### Screening crystals of four elements for a given minimum direct gap

The aim is to find, among 13 crystals of four elements, a crystal whose minimum direct gap is 5.192 eV within 0.200 eV. Each candidate is calculated in turn with r2SCAN in VASP. The calculations start from structures already relaxed with LDA. Already available for each candidate is its mean atomic mass, as follows.

```
candidate	structure	mean atomic mass (u)
CaMgSi2O6	C2/c	22
SrLa2HfO6	P2_1/c	64
Na3TaSb2O9	P-3m1	42
AlGaIn2As4	R3m	78
MgZnGe2O6	R3	33
Mg2HfGeO6	R3	40
AlGa4As3P2	R3m	59
CaCdSn2O4	Pm	57
TiPbBi2O6	R3	77
SrHf2ZnO6	P4/mmm	61
WMo2TeO12	Imm2	43
V2ZnCdO7	C2	36
ZrTiPb2O6	Amm2	65
```

Earlier results for crystals of four elements show that those with a higher mean atomic mass mostly have a smaller minimum direct gap, and this guides the choice. Calculated first, ZrTiPb2O6 gives a minimum direct gap of 2.602 eV. The result is too low. Next is Mg2HfGeO6, whose mean atomic mass is lower at 40 u, and it gives 5.012 eV. Its result matches the target of 5.192 eV within the tolerance, and the search stops after two runs.